**Finding the biaxial strain in the (001) plane that gives Al2GaInAs3P (Pm) a chosen band gap**

We want the biaxial strain in the (001) plane at which Al2GaInAs3P (Pm) has a band gap of 0.71 eV, give or take 0.01 eV, and find it with PBE in CP2K 2026.2. We can run calculations at 0, +0.5, +1 and +1.5 % and at no other settings.

A first calculation at 0 % yields 0.80 eV.
With the first run at the end of the available range and its result too high, the search can only move one way. Next is +1 %, which gives 0.76 eV.
Right direction, not far enough: the next run goes on to +1.5 % and gives 0.71 eV.
That is close enough to the target of 0.71 eV, and the search stops after three runs.